We have 10 crystals of space group Fmmm that contain tungsten and want one with a shear modulus of 105.78 GPa, give or take 3.00 GPa. The shear modulus is obtained from PET-OMAD-S calculations in UPET, for one candidate after another. For reference, the table below lists the mean nearest-neighbour distance of every candidate, taken from earlier calculations.

```
candidate,mean nearest-neighbour distance (Å)
VW4,2.6618
NbW2Mo2Si10,2.6058
TiW6,2.7246
TaW6,2.7274
NbW2Si6,2.6159
TaW2Si6,2.6202
Nb2W3,2.7343
VW2Si6,2.5693
Ti2W5,2.7184
Ta2WMo2,2.7219
```

For crystals of space group Fmmm that contain tungsten, previous results suggest that the shear modulus is mostly lower where the mean nearest-neighbour distance is larger. The choice is guided by this.

The search begins with NbW2Mo2Si10, which gives 153.48 GPa.

That is too high, so next we take a crystal with a larger mean nearest-neighbour distance: Ti2W5, whose mean nearest-neighbour distance is 2.7184 Å. It gives 76.14 GPa.

Fitting a straight line to the last two results gives a mean nearest-neighbour distance of about 2.6752 Å for the target. The best match left is VW4, with 2.6618 Å, and it gives 107.41 GPa.

This result is within the tolerance of the target value, so the search stops, having needed three runs.